Screening films that contain niobium by density of states near the Fermi level

Candidates: 8 films that contain niobium. Target density of states near the Fermi level: 0.89 states/eV per atom, within 0.03 states/eV per atom. Method: r2SCAN in the unnamed plane-wave code, one candidate at a time.

Known values of the mean nearest-neighbour distance, from earlier calculations, are as follows:

\begin{tabular}{lrrr}
\hline
candidate & crystal structure & film & mean nearest-neighbour distance (Å) \\
\hline
Nb2CN(11-20) & R-3m & 7.9 Å & 2.102 \\
Nb3W3S2O10(100) & – & 10 Å, S at the surface & 2.033 \\
Nb8In(110) & I4/mmm & 20.8 Å & 2.812 \\
LiNb2O5(010) & Pmmn & 18.2 Å & 1.895 \\
NbSiAs(100) & – & 10 Å, As at the surface & 2.572 \\
NbN(110) & zinc blende & 6.7 Å & 1.991 \\
TaNbRu2(110) & P4/mmm & 8.6 Å & 2.636 \\
Ta2NbO6(10-10) & P-3m1 & 6.3 Å & 1.946 \\
\hline
\end{tabular}

Earlier results cover films that contain niobium. In these, the density of states near the Fermi level is mostly higher where the mean nearest-neighbour distance is larger. The search uses this as a guide. Nb3W3S2O10(100) is calculated first. It gives 0.49 states/eV per atom. The value lies below the target. A candidate with a larger mean nearest-neighbour distance is needed. NbSiAs(100), at 2.572 Å, gives 0.40 states/eV per atom. The rule of thumb fails for NbSiAs(100). The result moved away from the target. The mean nearest-neighbour distance is only a partial guide. Since the value falls short of the target, the search turns to a crystal with a larger mean nearest-neighbour distance, namely Nb8In(110) (2.812 Å). The result is 1.05 states/eV per atom. The result exceeds the target. So the search moves to a smaller mean nearest-neighbour distance, picking TaNbRu2(110) (2.636 Å). The result is 0.88 states/eV per atom. The result matches 0.89 states/eV per atom. This crystal is the answer.